**Selecting one of the crystals that contain zinc by its maximum atomic spin moment**

The aim was to find, among 10 crystals that contain zinc, a crystal whose maximum atomic spin moment is 3.537 μB to within 0.040 μB. Each candidate was calculated separately using LDA in VASP. These values refer to structures relaxed beforehand with PBEsol. The density of states near the Fermi level of each candidate is known from earlier calculations and is listed below.

| candidate | structure | DOS within 0.2 eV of the Fermi level (states/eV per atom) |
|---|---|---|
| Mn2ZnS3 | Immm | 0.596 |
| Mn3Zn4Ag | Cmmm | 0.734 |
| Mn3Zn4Ni | Cmmm | 0.752 |
| MnZnSeS | R3m | 0.595 |
| ZnCoO2 | R-3m | 0.663 |
| Mn3Zn4Cu | Cmmm | 0.726 |
| Mn3Zn4Au | Cmmm | 0.684 |
| ZnCrTe2 | R-3m | 0.465 |
| Mn3Zn4Pt | Cmmm | 0.687 |
| Zn3CrAs2Cl2 | Cmm2 | 0.254 |

Among crystals that contain zinc, a higher density of states near the Fermi level has generally gone together with a smaller maximum atomic spin moment in earlier results. The selection here is guided accordingly.

1. For the first candidate, Mn3Zn4Cu, the maximum atomic spin moment comes out as 2.635 μB.
2. Too low, so ZnCrTe2 was next, as its density of states near the Fermi level of 0.465 states/eV per atom is lower. The result was 3.108 μB.
3. That is too low, so the next candidate should have a lower density of states near the Fermi level: Zn3CrAs2Cl2, at 0.254 states/eV per atom. It gave 3.538 μB.

This is the crystal in question, and the search ends after three runs.